The task is to find the share of P replaced by As at which Mg3P2 (Pn-3m) has a lattice parameter a of 6.136 Å, within 0.010 Å, using PW91 in GPAW. Calculations are available only at the following settings: 0, 25, 50, 75 and 100 %.

The search begins at 75 %, with a result of 6.160 Å. This is too high, and one run does not show which way to go. A second run at 50 % gives 6.111 Å. Neither 50 % nor 75 % gives a result within the tolerance, although the target of 6.136 Å lies between their results and no setting exists between them. The closer of the two is 75 %, with 6.160 Å. Linear interpolation puts the target near 63 %.